Calculations with WC in GPAW 26.7.0 were used to find, among 12 crystals that contain carbon, one whose minimum direct gap is 4.24 eV, within 0.10 eV. One candidate was calculated at a time. The calculations were done on structures that had previously been relaxed with PBEsol. The following table lists the mean atomic mass of each candidate, as already known:

```
candidate,structure,mean atomic mass (u)
Na2Zn2SeC,P4mm,44.62
GeCS4,I-4,35.48
SiC,P3m1,20.05
ZrSi7C8,P3m1,23.99
CaC2,I4/mmm,21.37
SiC2N4,Pn-3m,15.45
Si7GeC8,P3m1,22.83
Si7SnC8,P3m1,25.71
Si5PbC6,Cm,34.97
CaMgC2O6,R-3,18.44
Si5GeC6,Cm,23.76
SnC3O8,C2,23.56
```

Among crystals that contain carbon, earlier results indicate that the minimum direct gap is mostly smaller where the mean atomic mass is higher. This served as a guide in the search.

The search was started with SiC, which gave 3.11 eV.

Too low, so the search moved to a lower mean atomic mass, choosing SiC2N4 at 15.45 u. It gave 4.25 eV.

With this value the target of 4.24 eV is reached within the tolerance, and this crystal was taken as the answer after two runs.